## Which crystal to pick among crystals of space group P3m1 that contain sulfur for a target band gap

We looked for a crystal among 13 crystals of space group P3m1 that contain sulfur whose band gap is 0.7 eV, within 0.1 eV, calculating one candidate at a time using LDA in SIESTA 5.4.2. Be aware that the structures were not relaxed with the same method. The relaxation was done earlier with PBE. The candidates are listed below together with their mean atomic mass, which was already available.

```
candidate   mean atomic mass (u)
ZnCd2SeS2                     72
Zn3HgS4                       66
Hg4TeSe2S                    140
Mg8Te3Se4S                    58
CsLiS2                        51
Mg3Se2S                       44
CdHgS2                        94
Hg8Te3Se4S                   146
Cd8Te3Se4S                   102
Zn8Te3Se4S                    78
CdHgTeS                      118
Zn2CdS3                       57
Pb8Te3Se4S                   149
```

Within crystals of space group P3m1 that contain sulfur, the mean atomic mass and the band gap have mostly moved in opposite directions in earlier results: a higher mean atomic mass, a smaller band gap. That helps decide where to look. First in line is Zn2CdS3. Its band gap is 1.3 eV. Since the value is too high, the next candidate should have a higher mean atomic mass. That is CdHgS2, at 94 u, and it yields 0.2 eV. A linear estimate from the last two results points to a mean atomic mass near 77 u. The closest remaining candidate is Zn8Te3Se4S, at 78 u, which yields 0.3 eV. Below the target, so the search turns to a lower mean atomic mass. For Mg8Te3Se4S, with a mean atomic mass of 58 u, the result is 1.4 eV. The last two results, joined by a straight line, suggest a mean atomic mass of about 71 u. The nearest candidate still available is ZnCd2SeS2 at 72 u. It gives 0.5 eV. A straight-line estimate through the last two results lands at a mean atomic mass of about 69 u. Since Zn3HgS4, at 66 u, is closest among the rest, it was run next and gave 0.7 eV. This crystal meets the target of 0.7 eV and is the one we wanted. The search took six runs.